# A search over the share of P replaced by As for a target bulk modulus of AlB2SbP2 (P3m1)

The target is a bulk modulus of 89 GPa for AlB2SbP2 (P3m1), with a tolerance of 1 GPa. The setting to be varied is the share of P replaced by As. All runs use PET-OMAD-S in UPET 0.3.1. Runs are possible at 0, 25, 50, 75 and 100 %, and at no other setting.

The search starts at 50 %, which gives 98 GPa.

The result lies too high. A single run cannot tell us the direction. A second run at 100 % gives 89 GPa.

This lies within the tolerance of the target, so the search ends.